We wanted to find the thickness of a film with (11-20) faces at which ZnTe (wurtzite) had an ionisation energy of 5.478 eV, give or take 0.020 eV. For that we ran PBEsol in Quantum ESPRESSO 7.5. Only the settings 4.3, 6.4, 8.6 and 10.7 Å are admissible for the calculations.

We started at 10.7 Å and got 5.281 eV.

That first run, at the outermost setting, gave a value that was too low. Nothing lay past it, so we went the other way to 6.4 Å, and the result was 5.469 eV.

That landed within the tolerance, which ended the search.